Which biaxial strain in the (0001) plane gives WMoTe2Se2 (P3m1) the wanted density?

The aim is a density of 7.811 g/cm³ for WMoTe2Se2 (P3m1), within 0.010 g/cm³, by changing the biaxial strain in the (0001) plane. Each setting was calculated with rVV10, using VASP 6.6.1. Since the calculations can only be done at 0, +0.75, +1.5 and +2.25 %, the question really comes down to which of these settings gets closest.

The first run, at 0 %, gives 7.976 g/cm³.
The current result is too high, and stretching a crystal usually lowers its density. Putting those two together, the next setting to try was +0.75 %. It gave 7.900 g/cm³.
From the last two runs, a linear estimate gives about +1.63 %. Taking the nearest available setting, +1.5 %, the result is 7.813 g/cm³.
This is close enough to the target of 7.811 g/cm³, and the search ends after three runs.